# Selecting from crystals of space group I4/mmm by bulk modulus

This entry records a search among 11 crystals of space group I4/mmm for one with a bulk modulus of 43 GPa, within 7 GPa. Candidates are calculated one after another with PET-OMat-S+D3(BJ), using UPET. Previously calculated values of the mean nearest-neighbour distance are as follows for each candidate.

```
candidate    mean nearest-neighbour distance (Å)
Y2Sc3N5                                    2.263
Sc4InN5                                    2.224
Sc2InN3                                    2.222
Ba4Sb2O                                    3.014
Mg4ZnO5                                    2.104
Ba4As2O                                    2.903
Cs2Ca2BrCl5                                2.936
Ba4Bi2O                                    3.044
Cs2Ca2Br5Cl                                3.023
Sc2AlN3                                    2.086
Sc3In2N5                                   2.244
```

The choice is guided by earlier results for crystals of space group I4/mmm: in these, the bulk modulus is mostly lower where the mean nearest-neighbour distance is larger. The first candidate is Sc3In2N5, with a bulk modulus of 188 GPa. This is too high, so a crystal with a larger mean nearest-neighbour distance is tried next: Ba4Sb2O, whose mean nearest-neighbour distance is 3.014 Å. It gives 37 GPa. This is the crystal being sought, so the search ends here.